At which biaxial strain in the (0001) plane does the strain normal to the plane of AlGa2Sb3 (P3m1) come to 0.61 %? The tolerance is 0.09 %. To answer this, I ran PET-OMAD-S calculations in UPET. The calculations can only be done at -1.6, -0.8, +0.8 and +1.6 %.

At +0.8 %, the first run gives −0.37 %. So far the result is too low. Since a crystal that is stretched in a plane usually gets thinner across it, the next setting should be −1.6 %. The run with −1.6 % gives 0.82 %. The target is bracketed by the runs at −1.6 % and +0.8 %. A run in between, at −0.8 %, gives 0.39 %. The target of 0.61 % cannot be met with the available settings. It lies between the results of the neighbours −1.6 % and −0.8 %. Both results are outside the tolerance. The nearest is −1.6 %, at 0.82 %. The target would be reached at about −1.21 % on a straight line between them.